The band gap of crystals of space group R3m: picking a crystal that meets a target

The task: among 11 crystals of space group R3m, find one with a band gap of 3.667 eV, give or take 0.200 eV. Each candidate is calculated separately with SCAN, using GPAW.

Here is the mean nearest-neighbour distance of each candidate, taken from earlier calculations.

| candidate | mean nearest-neighbour distance (Å) |
|---|---|
| ScCdPS | 2.49 |
| SrTiO3 | 2.05 |
| GaInSbAs | 2.55 |
| HfSiC2 | 1.97 |
| InCdPS | 2.52 |
| KPO3 | 1.73 |
| SrHfO3 | 2.18 |
| Si3Ge | 2.36 |
| Cd2TeSe | 2.69 |
| Ga2BiAs | 2.53 |
| SrZrO3 | 2.18 |

Earlier results for crystals of space group R3m show that those with a larger mean nearest-neighbour distance mostly have a smaller band gap. We use this to guide the choice. First up is Cd2TeSe, with a result of 0.548 eV. This is too low, so a crystal with a smaller mean nearest-neighbour distance is chosen next: SrTiO3, with a mean nearest-neighbour distance of 2.05 Å. It gives 2.555 eV. Being below the target, the result points to a smaller mean nearest-neighbour distance. For KPO3 (mean nearest-neighbour distance 1.73 Å), the calculation gave 3.682 eV. The result is close enough, so the search can stop here with this crystal.